## Finding a crystal with a given density of states near the Fermi level among crystals that contain sulfur

To find which of 8 crystals that contain sulfur reaches a density of states near the Fermi level of 0.228 states/eV per atom within 0.004 states/eV per atom, candidates are calculated in turn with HISS in the unnamed code.

The table below gives the volume per atom of each candidate, taken from earlier calculations.

```
candidate	structure	volume per atom (Å³)
La3Sb2S	P-3m1	31.549
Y3Sb2S	P-3m1	26.593
TiS	NiAs type	14.285
HfS	NiAs type	16.736
NbS	NiAs type	15.177
Ta2S5	Cmmm	24.731
HgS	rock salt	20.646
Sc3Sb2S	P-3m1	22.434
```

The search is guided by a trend seen in earlier results for crystals that contain sulfur, where a larger volume per atom mostly comes with a lower density of states near the Fermi level.

1. We begin with HgS, for which the calculation gives 0.287 states/eV per atom.
2. The result lies above the target, so the next choice is Ta2S5, with a larger volume per atom of 24.731 Å³. This gives 0.155 states/eV per atom.
3. A straight line through the last two results puts the target at a volume per atom of about 22.472 Å³. Of the candidates left, Sc3Sb2S (22.434 Å³) comes nearest, and it gave 0.257 states/eV per atom.

No untried candidate has a volume per atom between 22.434 Å³ and 24.731 Å³, which is the range that the results and the search rule point to. The nearest value found was 0.257 states/eV per atom, for Sc3Sb2S. For this reason the search is closed without a match.